Which of 8 films that contain zinc reaches a minimum direct gap of 4.1 eV, within 0.1 eV? To answer this, I computed the minimum direct gap of one candidate at a time with HSE06 in the unnamed code.

Earlier calculations provide the mean nearest-neighbour distance for each of the candidates. These values are collected in the table below.

| candidate | crystal structure | film | mean nearest-neighbour distance (Å) |
|---|---|---|---|
| ZnMoO4(001) | P2/c | 7.3 Å | 1.798 |
| ZnSe(11-20) | R3m | 10.0 Å | 2.419 |
| ZnCd4Te4Se(100) | I-4m2 | 6.7 Å | 2.698 |
| Sr2ZnAsP(110) | Cmc2_1 | 4.1 Å | 2.582 |
| ZnCd2Hg2S5(010) | Cm | 4.1 Å | 2.383 |
| TiZnO3(10-11) | R-3 | 12.5 Å | 1.865 |
| Zn2GaNO2(100) | Cmc2_1 | 9.6 Å | 1.911 |
| ZnAlPS(11-20) | R3m | 17.2 Å | 2.312 |

Earlier results for films that contain zinc show that those with a larger mean nearest-neighbour distance mostly have a smaller minimum direct gap. I used this trend to guide the choice of candidates.

The first candidate was ZnAlPS(11-20), for which I obtained a minimum direct gap of 3.0 eV. This is too low, so I turned to a crystal with a smaller mean nearest-neighbour distance: Zn2GaNO2(100), whose mean nearest-neighbour distance is 1.911 Å. It gave 2.9 eV. The result for Zn2GaNO2(100) moved away from the target, contrary to the rule of thumb, so the mean nearest-neighbour distance is evidently not all that matters. I continued the search nonetheless. Since the result is below the target, the next candidate was ZnMoO4(001), with a smaller mean nearest-neighbour distance of 1.798 Å. This gave 4.0 eV. The crystal thus meets the criterion, and the search was complete after three runs.